Aim: find which of 8 crystals of space group Pm that contain oxygen has a density of 5.1 g/cm³, within 0.1 g/cm³. The density is calculated with PBE in VASP 6.6.1, one candidate at a time.

The table gives the known mean atomic mass of each candidate.

<table>
<tr><th>candidate</th><th>mean atomic mass (u)</th></tr>
<tr><td>MgSnO2</td><td>43.8</td></tr>
<tr><td>MgW2Br4O4</td><td>70.5</td></tr>
<tr><td>MgSiH2O4</td><td>14.8</td></tr>
<tr><td>AlTl2O4</td><td>71.4</td></tr>
<tr><td>SnO2</td><td>50.2</td></tr>
<tr><td>La3YO6</td><td>60.2</td></tr>
<tr><td>Zn3SnO</td><td>66.2</td></tr>
<tr><td>BaTiO3</td><td>46.6</td></tr>
</table>

Among crystals of space group Pm that contain oxygen, a higher mean atomic mass mostly goes with a higher density, according to earlier results. We use this to choose the next candidate. The first candidate, Zn3SnO, gives 6.3 g/cm³. Above the target. Next candidate: BaTiO3, with a lower mean atomic mass of 46.6 u. Result: 5.7 g/cm³. Too high. So the next candidate has a lower mean atomic mass. This is MgSnO2, at 43.8 u. Result: 4.1 g/cm³. Result: no match found. The target was 5.1 g/cm³. The search rule and the completed runs place the expected mean atomic mass between 43.8 u and 46.6 u. None of the remaining candidates falls in that interval. Closest value: 5.7 g/cm³, for BaTiO3.